This search looked for a maximum zone-centre phonon frequency without LO shift of 235 cm⁻¹, within 20 cm⁻¹, among 10 crystals of space group P3m1. The maximum zone-centre phonon frequency without LO shift was computed candidate by candidate with SevenNet-l3i5 in SevenNet 0.13.0.

The table below records the bulk modulus of each candidate, taken from earlier calculations.

```
candidate   bulk modulus (GPa)
MgZnCd2Te4               35.49
ZrMoCN                  287.98
Zr2HfCN2                243.39
TiNbCo8Mo2              232.61
CuAgSn3                  56.41
Mg2Hg2SeS3               48.13
Y2Sc3InN6               177.76
Si2SnC3                 148.88
Si5Sn7                   53.33
ZnHgSe2                  47.22
```

Earlier data on crystals of space group P3m1 linked a higher bulk modulus with a higher maximum zone-centre phonon frequency without LO shift in most cases. This relation, limited to crystals of space group P3m1, directed the search.

For Mg2Hg2SeS3, the first candidate, the result was 329 cm⁻¹. Too high. A lower bulk modulus was sought, and MgZnCd2Te4, at 35.49 GPa, gave 232 cm⁻¹. This was the crystal sought, and the search for 235 cm⁻¹ ended after two runs.